Finding the number of layers that gives HfSe2 (CdI2 type) a chosen minimum direct gap

The task is to find the number of layers at which HfSe2 (CdI2 type) has a minimum direct gap of 1.387 eV. A deviation of 0.004 eV is allowed. Each run uses PBE+D3(BJ) in GPAW. Settings in between cannot be run. The allowed settings are 1, 2, 3 and 5 layers.

The first setting tried is 2 layers. It yields 1.410 eV. The value is too high. To find the direction, we try 3 layers. This gives 1.387 eV. The tolerance is met. The search took two runs in total.